## A search among crystals that contain hafnium for a given mean nearest-neighbour distance

The goal was to identify which of 9 crystals that contain hafnium has a mean nearest-neighbour distance of 2.34 Å to within 0.02 Å. For this purpose, the mean nearest-neighbour distance was calculated with SCAN in VASP 6.6.1, one candidate after another. The known values of the mean atomic mass for the candidates are collected in the following table.

| candidate | structure | mean atomic mass (u) |
|---|---|---|
| SrHf2CdO6 | Fm-3m | 65 |
| HfCo2Si2 | I4/mmm | 71 |
| ZrHfNi2Sn2 | R3m | 104 |
| ZrHfRu4Si4 | P4/mmm | 79 |
| HfVSi2 | Pmmm | 71 |
| HfTi2W3N6 | P3m1 | 76 |
| ZrHfSO | P3m1 | 79 |
| HfB2 | P6/mmm | 67 |
| HfTiCN | R3m | 63 |

Since earlier results for crystals that contain hafnium show that a larger mean nearest-neighbour distance is mostly found where the mean atomic mass is higher, the search was directed accordingly.

For the first candidate, ZrHfNi2Sn2, we obtain a mean nearest-neighbour distance of 2.61 Å.

This is above the target, so we turned to a crystal with a lower mean atomic mass, namely ZrHfRu4Si4 (79 u), which gives 2.47 Å.

The value exceeds the target, and we therefore selected HfCo2Si2, whose mean atomic mass of 71 u is lower. Its calculation gives 2.33 Å.

With agreement within the tolerance, this crystal is the one sought, found after three runs.